The search covers 12 crystals of space group P3m1 and looks for a minimum optical phonon frequency of 71.21 cm⁻¹ ± 2.00 cm⁻¹. Each candidate gets its own GFN1-xTB calculation in tblite 0.8.0. Earlier calculations give the bulk modulus of each candidate:

\begin{tabular}{lr}
\hline
candidate & bulk modulus (GPa) \\
\hline
Si7Ge2Sn7 & 53.7 \\
Al3AsP2 & 69.4 \\
TaW2MoS8 & 59.9 \\
Ga3InAsN3 & 78.4 \\
Si2SnC5 & 210.7 \\
In4AsP3 & 63.7 \\
Si2GeSn3 & 67.5 \\
Al4Ga2As5P & 64.4 \\
Ge15Pb & 65.3 \\
AlGa2In3P6 & 69.8 \\
AlB3AsP3 & 121.1 \\
SiC2 & 254.4 \\
\hline
\end{tabular}

For crystals of space group P3m1, earlier results link a higher bulk modulus to a higher minimum optical phonon frequency in most cases. The search uses this to pick candidates.

1. We start with Ge15Pb. Its minimum optical phonon frequency comes out as 21.42 cm⁻¹.
2. The value is too low. Next comes AlB3AsP3, with a higher bulk modulus of 121.1 GPa, and it gives 67.54 cm⁻¹.
3. That is too low, so the next candidate has a higher bulk modulus: Si2SnC5, at 210.7 GPa. It gives 70.59 cm⁻¹.

The value falls within the tolerance, which makes this the crystal the search looks for.